### Crystals of the WC type with a chosen lattice parameter c

Which of these 9 crystals of the WC type has a lattice parameter c of 2.5433 Å, within 0.0700 Å? The lattice parameter c is calculated with PW91 in Quantum ESPRESSO, one candidate at a time. Each candidate's mean atomic mass is already available, as listed here.

```
candidate  mean atomic mass (u)
VN                           32
AuPt                        196
TaN                          97
TaP                         106
NbN                          53
SiC                          20
HfN                          96
WN                           99
RuOs                        146
```

For crystals of the WC type, earlier results point to a simple pattern: the mean atomic mass and the lattice parameter c tend to rise together. A higher mean atomic mass mostly means a larger lattice parameter c, and the choice follows from that. The search starts with HfN, which gives 2.9064 Å. Since the result is above the target, a crystal with a lower mean atomic mass comes next. NbN, at 53 u, gives 2.8816 Å. Too high. Moving to a lower mean atomic mass, the next choice is VN (32 u), which yields 2.6449 Å. A linear estimate based on the last two results gives a mean atomic mass of about 23 u. Since SiC is nearest among those left, at 20 u, it is calculated next and gives 2.5788 Å. So this is the crystal in question, and the search stops after four runs.